Here 10 crystals that contain boron are screened for a band gap of 0.926 eV, with a tolerance of 0.200 eV, by calculating one candidate after the other with LDA in ABINIT. Before these calculations, all structures had been relaxed with PBEsol. Below are the candidates together with their mean atomic mass, which is known already.

| candidate | mean atomic mass (u) |
|---|---|
| InBN2 (P-4m2) | 38.41 |
| B4PN3 (P-43m) | 14.53 |
| NbB (Cmcm) | 51.86 |
| GaInBSb3 (P3m1) | 93.44 |
| YAl4BN6 (P3m1) | 24.31 |
| W2SiB (P-6m2) | 101.64 |
| B2PN (P-4m2) | 16.65 |
| BPO4 (P3_121) | 17.63 |
| BP (wurtzite) | 20.89 |
| LiGeBO4 (I-4) | 22.05 |

For crystals that contain boron, earlier results show that the band gap is mostly smaller where the mean atomic mass is higher, so the search follows that trend. For the first candidate, B4PN3, the calculated band gap is 1.644 eV. The result is too high, so a crystal whose mean atomic mass is higher comes next. That is LiGeBO4 (22.05 u), which gives 4.594 eV. The result for LiGeBO4 moved away from the target, against the rule of thumb, so the mean atomic mass is evidently not all that matters. The search continues regardless. Being too high, this calls for a candidate with a mean atomic mass that is higher. GaInBSb3, at 93.44 u, gives 0.000 eV. The value falls short, so the next choice is NbB, whose mean atomic mass of 51.86 u is lower. Its result is 0.000 eV. As the result lies below the target, the search continues with InBN2, where the mean atomic mass is lower at 38.41 u, and obtains 0.894 eV. That matches the target of 0.926 eV, and the search ends after five runs.